We look for a crystal among 9 crystals of space group Cm that contain sulfur with a minimum direct gap of 1.296 eV. A result within 0.070 eV counts. Each candidate is calculated on its own with HSEsol in VASP. The relaxation of the structures was done beforehand, with PBE+D3(BJ). Below is the known mean atomic mass for each candidate.

```json
[
  {"candidate": "Bi4Te3S3", "mean atomic mass (u)": 131.5},
  {"candidate": "BiSbS3", "mean atomic mass (u)": 85.4},
  {"candidate": "HfPtSe3S", "mean atomic mass (u)": 107.1},
  {"candidate": "GaIn3Se3S", "mean atomic mass (u)": 85.4},
  {"candidate": "Cd2SbPS6", "mean atomic mass (u)": 57.0},
  {"candidate": "AlInS3", "mean atomic mass (u)": 47.6},
  {"candidate": "Sn4Se3S5", "mean atomic mass (u)": 72.7},
  {"candidate": "Sn3Se4S2", "mean atomic mass (u)": 81.8},
  {"candidate": "WMo2Se3S3", "mean atomic mass (u)": 78.8}
]
```

Among crystals of space group Cm that contain sulfur, a higher mean atomic mass mostly goes with a smaller minimum direct gap. This is known from earlier results. It guided my choice. First we calculate GaIn3Se3S. It gives 1.154 eV. That value is too low. We move to a lower mean atomic mass and take Sn3Se4S2, whose mean atomic mass is 81.8 u. The result is 1.282 eV. It meets the target within the tolerance. The search needed two runs to find this crystal.